Finding the biaxial strain in the (0001) plane at which MgGeN2 (P3m1) reaches a target mean nearest-neighbour distance

The task is to bring the mean nearest-neighbour distance of MgGeN2 (P3m1) to 1.897 Å, within 0.002 Å, by changing the biaxial strain in the (0001) plane. Each run is a PET-OMAD-S calculation in UPET. The choice is limited to -3, -1.5, 0, +1.5 and +3 %. A run at a setting in between is not possible.

At 0 %, the first run gives 1.876 Å. So far the result is too low. Because stretching a crystal usually moves its atoms apart, the next setting is +3 %. It gives 1.898 Å.

It is within the tolerance. So two runs were enough to reach the target. To hit 1.897 Å exactly, the setting would be about +2.86 %, interpolated between the runs.